### Choosing the biaxial strain in the (0001) plane that gives WSi2 (P6_222) a wanted volume per atom

Using PBE in VASP 6.6.1, we look for the biaxial strain in the (0001) plane that brings the volume per atom of WSi2 (P6_222) to 13.39 Å³, within 0.03 Å³. We're limited here, because the only settings available for a run are -3.6, -2.4, -1.2 and 0 %.

Our opening run at 0 % yields 13.62 Å³. What we have so far is too high. Physics helps here: stretching a crystal usually gives it more volume. Following that, the next setting is −2.4 %, and it gives 13.21 Å³. From the last two runs, a straight line suggests about −1.3 %. So −1.2 % is next, being the nearest we have, and it comes out at 13.41 Å³. This lands close enough to 13.39 Å³, so we are done after three runs.